The maximum zone-centre phonon frequency without LO shift of crystals of three elements and a search for a target value

This part looks for a crystal among 14 crystals of three elements whose maximum zone-centre phonon frequency without LO shift is 730.18 cm⁻¹, with a tolerance of 20.00 cm⁻¹. Candidates are calculated one after the other with PET-MAD-S 1.6, using UPET.

The bulk modulus of each candidate is already known from earlier calculations and is listed in the table below.

```
candidate         structure  bulk modulus (GPa)
HfSiC2                   Pm                 175
Al3GaPd4                 R3                 140
TaW2Mo3              P4/mmm                 206
MgHg4Se5              I-4m2                  46
CaBeS4               P2_1/c                  66
Pd2GeSn              Pmn2_1                 109
HfTiC2                 Pmmn                 223
Sc5PN4                 I4/m                 159
RuWO4                  Cmmm                 234
GaInSb2               P-4m2                  44
HfPbO3     cubic perovskite                 177
TaWGe                  P3m1                 179
CdCu3S4                P3m1                  79
In3Sb2As               Imm2                  47
```

For crystals of three elements, previous calculations suggest that a higher bulk modulus usually goes together with a higher maximum zone-centre phonon frequency without LO shift. The search made use of this trend.

1. Starting with HfPbO3, the maximum zone-centre phonon frequency without LO shift comes out as 573.25 cm⁻¹.
2. The value is too low. The next choice is therefore HfTiC2, which has a higher bulk modulus of 223 GPa, and its result is 674.89 cm⁻¹.
3. This is too low, so the next candidate has a higher bulk modulus: RuWO4, with 234 GPa. It gives 718.08 cm⁻¹.

This matches the target of 730.18 cm⁻¹ within the tolerance, so the search among the crystals ends here.